### Finding the share of S replaced by Se that gives ZnS (rock salt) a target density

Calculations with r2SCAN in the unnamed code are used to find out at which share of S replaced by Se the density of ZnS (rock salt) equals 5.96 g/cm³, to within 0.09 g/cm³. The set of settings for which runs can be carried out is fixed to 0, 16.7, 50, 83.3 and 100 %.

The search starts at 16.7 %, where the result is 5.25 g/cm³.

This is below the target, and a single run does not show which way to move, so a second run is made at 50 %. It gives 5.72 g/cm³.

The last step helped without going far enough, so the search goes on to 100 %. There the result is 6.38 g/cm³.

A linear estimate from the last two results places the target near 68 %. The next run is therefore at 83.3 %, the closest setting available, and it gives 6.17 g/cm³.

No available setting meets the tolerance. The neighbouring settings 50 % and 83.3 % give results on either side of 5.96 g/cm³, and of the two, 83.3 % comes closest with 6.17 g/cm³. Interpolating linearly between them places the target near 68 %.